The question is at which biaxial strain in the (001) plane the band gap of BaSrTi2O6 (Amm2) reaches 1.96 eV, within 0.01 eV. Calculations with PBE in Quantum ESPRESSO answer it. Each run must use one of the settings -3, -1.5, 0, +1.5 and +3 %.

The first run, at +1.5 %, gives 1.81 eV. The result is too low. A second point is needed to find the direction. At +3 % the value is 1.76 eV. A straight line through the last two runs reaches the target at about −3.0 %. The nearest available setting is −3 %. It gives 1.96 eV. This is close enough to the target. No further runs are needed.